Goal: a formation energy of -1.437 eV/atom, within 0.100 eV/atom, among 13 crystals of space group I-4m2. One candidate per run, calculated with SevenNet-l3i5 in SevenNet 0.13.0.

Earlier calculations give the volume per atom of each candidate:

| candidate | volume per atom (Å³) |
|---|---|
| ErTaO4 | 14.79 |
| LuNbGe2O8 | 12.02 |
| GeBi2Se4 | 28.20 |
| Zr2HfAlN4 | 11.50 |
| Sc2GeS4 | 20.69 |
| YTaSi2O8 | 11.32 |
| TlAgTe2 | 30.38 |
| Si2Ge3Pb | 25.31 |
| GeSb2Te2Se2 | 28.73 |
| GdNiRuSi2 | 16.13 |
| CoCuPt2 | 13.66 |
| LiLaNb2O7 | 14.12 |
| LaTaSiGeO8 | 12.61 |

Within crystals of space group I-4m2, candidates with a larger volume per atom have mostly shown a higher formation energy in earlier results, which directs the selection. Si2Ge3Pb comes first and gives 0.123 eV/atom. The result lies above the target, so the search moves to a smaller volume per atom. ErTaO4, at 14.79 Å³, gives -3.227 eV/atom. Linear estimate: volume per atom of about 20.41 Å³. Nearest remaining candidate: Sc2GeS4 (20.69 Å³), giving -1.341 eV/atom. The search stops here, since this crystal matches -1.437 eV/atom.